Which of 10 crystals that contain tantalum had a density of 7.83 g/cm³, within 0.20 g/cm³? The density was calculated for one candidate at a time with LDA in SIESTA.

The known mean atomic mass of the candidates is shown in the following table.

```
candidate	structure	mean atomic mass (u)
Ta3NbO10	Cm	56.8
TaMoS4	P-6m2	67.5
TaWSe4	P2/m	113.4
TaAl5	P-3m1	52.6
TaPd	CsCl type	143.7
TiTaC2	P4/mmm	63.2
Ba2TaBiO6	I4/m	76.1
Ta3NbN4O4	Cm	63.0
Ta2Nb3N5	R-3m	71.1
TaNbO5	Pm	50.6
```

For crystals that contain tantalum, earlier results suggested that a higher mean atomic mass usually meant a higher density, so the search followed that lead.

1. Ta2Nb3N5 was calculated first. Its density came to 11.37 g/cm³.
2. With the result too high, the next pick was TaNbO5, whose mean atomic mass was lower at 50.6 u. It gave 6.21 g/cm³.
3. According to a linear estimate, the target corresponded to a mean atomic mass of about 57.0 u. The best match left was Ta3NbO10, at 56.8 u, giving 7.02 g/cm³.
4. Joining the last two results with a straight line suggested a mean atomic mass near 63.0 u. Ta3NbN4O4, at 63.0 u, was the nearest remaining choice and gave 7.96 g/cm³.

The match was close enough to 7.83 g/cm³, and the search among the crystals ended with this one.